## Search among films that contain phosphorus for a given ionisation energy

The target was an ionisation energy of 5.403 eV, within 0.040 eV, among 10 films that contain phosphorus. Each candidate was calculated separately with LDA in CP2K. The crystal structures had been relaxed beforehand with PBEsol. Earlier calculations had already given the band gap of every candidate. These values were as follows.

\begin{tabular}{lrrr}
\hline
candidate & crystal structure & film & band gap (eV) \\
\hline
AlB3As2P2(010) & Cm & 8.5 Å & 0.42 \\
Ga2InAsP2(010) & Imm2 & 12.0 Å & 0.55 \\
Al4GaP5(100) & Imm2 & 7.7 Å & 1.32 \\
GaInP2(100) & Pmn2\_1 & 4.0 Å & 1.90 \\
Al4InAs2P3(100) & Imm2 & 4.0 Å & 1.78 \\
AlInP2(11-20) & P3m1 & 18.0 Å & 1.22 \\
Ga3Bi2P(100) & Imm2 & 4.2 Å & 0.99 \\
ScP(110) & rock salt & 3.7 Å & 0.65 \\
B2PN(11-20) & P3m1 & 5.8 Å & 0.80 \\
AlIn2Sb2P(11-20) & P3m1 & 4.4 Å & 1.44 \\
\hline
\end{tabular}

The choice of candidates followed earlier results for films that contain phosphorus, in which a larger band gap mostly came with a higher ionisation energy.

Calculation began with GaInP2(100), whose ionisation energy came out at 5.870 eV. A result that high called for a smaller band gap. The next candidate, AlInP2(11-20), with a band gap of 1.22 eV, gave 5.407 eV. This crystal was the one sought, and no further candidates were examined.